Among 11 point defects in crystals that contain oxygen, one with a change in volume per atom of 4.6 % (tolerance 0.2 %) is sought. Each candidate is calculated separately, PBEsol in the unnamed plane-wave code. Each candidate's distance to the site's neighbours is already known from earlier calculations, as listed below.

```
candidate    crystal structure                      defect  mean distance to neighbours (Å)
LaAlO3                    R-3c                    12.5% Ru                            2.007
K2Ag2SiGeO6                 C2  Hg-doped, cell of 36 atoms                            2.277
Ba2SnO4                 I4/mmm  Se-doped, cell of 35 atoms                            2.487
CaCuO2                  P4/mmm  Te-doped, cell of 32 atoms                            2.015
NbVO4                     Imm2                       25% N                            1.791
CoPtO2                    R-3m  Ni-doped, cell of 28 atoms                            1.926
MgCu2O3                   Pmmn  As-doped, cell of 48 atoms                            2.355
ScAlIn2O6                   R3   Y-doped, cell of 40 atoms                            2.215
Ca2SnO4                   Pbam  Ga-doped, cell of 56 atoms                            2.066
Hf2CO                     R-3m  Ta-doped, cell of 28 atoms                            2.266
Ba2TiRuO6                Fm-3m   V-doped, cell of 40 atoms                            1.939
```

For point defects in crystals that contain oxygen, earlier results link distance to the site's neighbours and change in volume per atom: where the distance to the site's neighbours is larger, the change in volume per atom is mostly larger as well. This sets the order of the search.

The first candidate is NbVO4 with 25% N. Its change in volume per atom comes out as −3.0 %. The result is too low. Moving to a larger distance to the site's neighbours, Se-doped Ba2SnO4 at 2.487 Å gives 5.8 %. From the last two results on a straight line, the target lies at about 2.392 Å in distance to the site's neighbours. The run on As-doped MgCu2O3 (2.355 Å) gives 3.2 %. Outcome of the search: no match. By the guiding rule and the data, the wanted distance to the site's neighbours lies between 2.355 Å and 2.487 Å, and no untried candidate has a value between these two. Runs made: three runs. Closest value: 5.8 %, for Se-doped Ba2SnO4.